## Adjusting the strain along [0001] under uniaxial stress to obtain a target uniaxial stress for Ta2CuAgO6 (R32)

The aim was to find the strain along [0001] under uniaxial stress at which the uniaxial stress of Ta2CuAgO6 (R32) reached −1.20 GPa within 0.20 GPa. This was determined from PBEsol calculations in GPAW. The grid of settings comprised -1, -0.5, +0.5 and +1 % only.

At −1 %, the initial calculation yielded −1.61 GPa. Because more stretching needs more tensile stress, and the result up to that point was too low, +0.5 % was chosen next. It gave 0.84 GPa. Since the results at −1 % and +0.5 % bracketed the target, −0.5 % was chosen next and gave −0.81 GPa. The search ended without a suitable setting. The results for the neighbouring settings −1 % and −0.5 % bracketed the target of −1.20 GPa, yet both lay outside the tolerance. Of the two, −0.5 % came closest, giving −0.81 GPa, and a straight line between them reached the target at roughly −0.74 %.